Question: which of 11 crystals of space group Cm that contain selenium has a minimum direct gap of 1.0 eV, within 0.1 eV? The minimum direct gap is calculated for one candidate at a time with r2SCAN+D3(BJ) in VASP 6.6.1. Prior to the calculations, each structure was relaxed with PBE+D3(BJ). For guidance, the table gives the already known mean atomic mass of every candidate.

| candidate | mean atomic mass (u) |
|---|---|
| Bi2Sb2Te3Se3 | 128.12 |
| Sb6Te6Se2S | 112.41 |
| GeSn2Se4S2 | 76.67 |
| In4Te2SeS | 103.19 |
| Sn5Se7S3 | 82.84 |
| AlGaIn4Se3S3 | 74.09 |
| Ga3Te2Se | 90.56 |
| GeSnSe3S | 76.72 |
| In4Se3S | 91.03 |
| GaInSeS | 73.89 |
| Sb2As2Te3Se3 | 101.31 |

Guided by earlier results for crystals of space group Cm that contain selenium, where a higher mean atomic mass mostly came with a smaller minimum direct gap, the search picks candidates accordingly.

1. First up is AlGaIn4Se3S3, at 1.8 eV.
2. Too high. Moving to a higher mean atomic mass, the next candidate is Sb2As2Te3Se3 (101.31 u), which gives 0.3 eV.
3. From the last two results, a linear estimate calls for a mean atomic mass of roughly 88.61 u. Next is Ga3Te2Se, with 90.56 u, returning 1.0 eV.

Since this crystal fits, the search stops after three runs.